### Selecting one of the crystals that contain magnesium by its mean nearest-neighbour distance

A mean nearest-neighbour distance of 2.8741 Å, within 0.0400 Å, is sought among 8 crystals that contain magnesium. Candidates are calculated one after another with r2SCAN in VASP.

For all candidates, the mean atomic mass is known in advance. The values are as follows.

| candidate | structure | mean atomic mass (u) |
|---|---|---|
| Mg2Co3Ni3C2 | P-4m2 | 43 |
| MgZrInIr | F-43m | 106 |
| Ba2MgGe2O7 | P-42_1m | 46 |
| Mg4Ag3Au | Im-3m | 77 |
| Mg3Ti2ZnSi2O12 | P1 | 24 |
| MgZn2Te3 | Cm | 90 |
| MgCdCo2O4 | Pm | 40 |
| MgWO4 | P2/c | 45 |

Earlier results for crystals that contain magnesium suggest a rule. A higher mean atomic mass mostly comes with a larger mean nearest-neighbour distance. Candidates were chosen with this in mind. The first calculation, for MgCdCo2O4, gives 1.9902 Å. The result is below the target. So the next candidate has a higher mean atomic mass: MgZn2Te3, at 90 u. It gives 2.6714 Å. A straight line through the last two results puts the target at a mean atomic mass of about 105 u. Of the remaining candidates, MgZrInIr comes nearest, with 106 u. It gives 2.8567 Å. This crystal is therefore the one sought.